At which biaxial strain in the (10-10) plane does the density of LiNbO2 (P6_3/mmc) reach 5.66 g/cm³, within 0.02 g/cm³? We answer this with r2SCAN calculations in the unnamed code. Runs can be performed at -2, -1, 0, +1 and +2 %, but not at any intermediate setting.

At 0 %, the first result is 5.75 g/cm³. So far the value is too high. We know that stretching a crystal usually lowers its density, so the search continues with +1 % and obtains 5.65 g/cm³. This lies within the tolerance, which completes the search. To hit 5.66 g/cm³ exactly, interpolation suggests a setting of about +0.90 %.